Looking for the biaxial strain in the (001) plane that gives TlAuTe2 (I-4m2) the wanted density

Looking for the biaxial strain in the (001) plane that puts the density of TlAuTe2 (I-4m2) at 9.58 g/cm³ to within 0.01 g/cm³, using PBEsol calculations in the unnamed code. The available settings are limited to -2.25, -1.5, -0.75 and 0 %, and the answer must be sought among these.

The first run, at 0 %, gives 9.54 g/cm³. With the value too low and knowing that stretching a crystal usually lowers its density, we step over to −0.75 %. That run gives 9.61 g/cm³. Neither −0.75 % nor 0 % gets within the tolerance of the target, although 9.58 g/cm³ lies between their results and the two settings are neighbours. The nearer one is −0.75 %, with 9.61 g/cm³. A straight line through both results crosses 9.58 g/cm³ at about −0.43 %.